The aim is a strain normal to the plane of 1.19 % for HfTi2O5 (Cm), within 0.20 %, by changing the biaxial strain in the (001) plane. Each setting was calculated with MACE-MPA-0, using MACE. Since the calculations can only be done at -2.4, -1.2, +1.2 and +2.4 %, the question really comes down to which of these settings gets closest.

I started at +1.2 %, which gives −0.80 %. The current result is too low, and a crystal that is stretched in a plane usually gets thinner across it. Putting those two together, the next setting to try was −2.4 %. It gave 2.44 %. The last two points, joined by a straight line, hit the target at about −1.0 %. The nearest setting to that is −1.2 %, which comes out at 1.14 %. Since this is within the tolerance, the search is finished, with three runs in total.